Which of 14 crystals with the half-Heusler structure has an elastic constant C44 of 43.96 GPa, within 2.00 GPa? To find out, the elastic constant C44 was calculated for one candidate after another with PBE in Quantum ESPRESSO. The formation energy of each candidate is already known from earlier calculations and is listed in the table below.

```
candidate	formation energy (eV/atom)
TiNiGe	-0.69
MnPtSb	-0.35
ScAuSn	-0.77
TiNiSi	-0.75
NbFeSb	-0.33
HfPtSi	-1.01
TaFeSb	-0.27
HfNiSi	-0.78
HfNiGe	-0.74
HfNiPb	-0.30
LiZnP	-0.57
ZrCoP	-0.97
VFeSb	-0.19
ZrCoAs	-0.85
```

The choice of candidates was guided by earlier results for crystals with the half-Heusler structure, in which a higher formation energy is mostly accompanied by a lower elastic constant C44.

1. I began with TaFeSb, which gives 75.49 GPa.
2. The value is above the target, so the next candidate has a higher formation energy. This is VFeSb (−0.19 eV/atom), which gives 44.06 GPa.

This is within the tolerance, so this crystal is the one that was being looked for.